For InAlN2 (Cm), the density depends on the share of In replaced by B. The aim is to find the setting that gives 3.43 g/cm³ within a tolerance of 0.10 g/cm³, and PBEsol calculations in VASP are used for this. The settings at which a calculation may be performed are restricted to 0, 33.3, 66.7 and 100 %.

A first run is made at 33.3 %, and a value of 5.15 g/cm³ is obtained.

A value above the target is obtained, and a second point is needed to see the trend. At 0 %, the result is 5.54 g/cm³.

As the last step led away from the target, the next run is placed on the other side, at 66.7 %, giving 4.46 g/cm³.

The last step went in the right direction but not far enough, so the setting is moved further, to 100 %. This gives 3.43 g/cm³.

This is within the tolerance, and the search is ended.